### Identifying a crystal with the required maximum zone-centre phonon frequency without LO shift from among crystals that contain barium

This memo sets out a search among 16 crystals that contain barium for a maximum zone-centre phonon frequency without LO shift of 401.8 cm⁻¹ within 20.0 cm⁻¹, calculating one candidate at a time with SevenNet-0 in SevenNet 0.13.0. For each candidate, the mean nearest-neighbour distance from previous calculations is tabulated below.

| candidate | structure | mean nearest-neighbour distance (Å) |
|---|---|---|
| Ba3SiGe2Sn3 | R32 | 3.0487 |
| Ba3SrZr2Nb2O12 | I4mm | 2.2467 |
| K2Ba3Sr3 | R3m | 4.1698 |
| BaSi2 | P6/mmm | 2.7830 |
| Ba2BiSbS6 | C2/m | 2.6936 |
| BaGa2 | P6/mmm | 2.9314 |
| BaAl2Pb3Bi2O12 | I4mm | 2.1451 |
| Ba4ZrHfPb2O12 | P4/mmm | 2.2980 |
| BaZnNF | P4/nmm | 2.3951 |
| Ba2SrTi3O9 | Amm2 | 2.0626 |
| BaCaZrTiO6 | P4mm | 2.0873 |
| BaZrAl2O6 | Imm2 | 2.0057 |
| Ba2AuPtAs2 | P-6m2 | 2.8892 |
| Ba3CdSb2O9 | P-3m1 | 2.2120 |
| Ba2ZrRuO6 | P4/mmm | 2.2230 |
| Ba2TiPbO6 | P4mm | 2.1649 |

For crystals that contain barium, previous results indicate that the maximum zone-centre phonon frequency without LO shift is mostly lower where the mean nearest-neighbour distance is larger. The choice of the next candidate follows this trend.

First candidate: Ba2BiSbS6, giving a maximum zone-centre phonon frequency without LO shift of 307.6 cm⁻¹. Next comes BaZnNF, chosen for its smaller mean nearest-neighbour distance of 2.3951 Å because the last result was too low, and it yields 412.0 cm⁻¹. This crystal fits the target, and the search stops here.